Which of 10 crystals of two elements has a volume per atom of 22.24 Å³, within 0.50 Å³? Each candidate is calculated in turn. The calculations use PBE in VASP.

The mean atomic mass of every candidate is already known. It is listed below.

| candidate | mean atomic mass (u) |
|---|---|
| NdMo (P3m1) | 120.09 |
| Ga3W (P6_3/mmc) | 98.25 |
| GaSb3 (P1) | 108.75 |
| SiSe3 (Pm-3n) | 66.25 |
| TaN (zinc blende) | 97.48 |
| CsIr2 (I4/mcm) | 172.45 |
| NbB2 (P6/mmm) | 38.18 |
| TiPb2 (P6/mmm) | 154.09 |
| AlAs3 (Cu3Au type) | 62.94 |
| InP (P6_3/mmc) | 72.90 |

Earlier results for crystals of two elements show a trend. Those with a higher mean atomic mass mostly have a larger volume per atom. This guides the choice. The rule applies only to crystals of two elements.

1. AlAs3 is calculated first. Its volume per atom is 18.99 Å³.
2. The value falls short. A higher mean atomic mass should help. TaN has 97.48 u and gives 13.48 Å³.
3. With TaN, the result drifted away from the target. So the mean atomic mass is only a rough guide. The search goes on. Since the value falls short of the target, CsIr2 follows, with a higher mean atomic mass (172.45 u) and a result of 24.50 Å³.
4. Drawn straight through the last two results, the line meets the target near 157.08 u in mean atomic mass. TiPb2 comes nearest of the rest, at 154.09 u. The value is 25.91 Å³.
5. For TiPb2, the value went the wrong way. The rule of thumb failed here. The mean atomic mass alone does not decide. The search continues. Since the result lies above the target, the next candidate should have a lower mean atomic mass. The choice is NdMo (120.09 u), giving 22.58 Å³.

It matches the target of 22.24 Å³. The search stops after five runs.